Tuning the mean nearest-neighbour distance of ZrO2 (P4_2/nmc) by strain along [110] under uniaxial stress

The strain along [110] under uniaxial stress that brings the mean nearest-neighbour distance of ZrO2 (P4_2/nmc) to 2.0748 Å ± 0.0008 Å is sought, using PBEsol in VASP. Only the following settings are available for runs: -2, -1, 0, +1 and +2 %.

The search begins at -1 %, with a result of 2.0730 Å. Stretching a crystal usually moves its atoms apart. As the value is too low, +1 % is the next setting to try. It gives 2.0801 Å. The runs at -1 % and +1 % bracket the target. At 0 %, between them, the result is 2.0768 Å. Look at -1 % and 0 %. No other setting lies between them. The target of 2.0748 Å falls between their results. But both results miss the tolerance. So the search ends with -1 % as the closest, at 2.0730 Å. Drawing a straight line between the two results gives about -0.5 %.

The table below lists all runs described above, in the order in which they were made.

\begin{tabular}{lr}
\hline
strain (\%) & mean nearest-neighbour distance (Å) \\
\hline
-1 & 2.0730 \\
1 & 2.0801 \\
0 & 2.0768 \\
\hline
\end{tabular}